### What biaxial strain in the (100) plane gives NbCrMo2N4 (P2/m) the wanted density

Aim of these runs: find the biaxial strain in the (100) plane at which the density of NbCrMo2N4 (P2/m) comes to 8.11 g/cm³ within 0.02 g/cm³. Method: PBE, program: Quantum ESPRESSO 7.5. Runs are possible at -1.5, 0, +1.5 and +3 % only, so I have to work with those points.

First run at 0 %: 8.28 g/cm³. The last result is too high, and stretching a crystal usually lowers its density. I therefore chose +1.5 % as the next setting. Result: 8.12 g/cm³. Close enough to 8.11 g/cm³. I stop the search after two runs.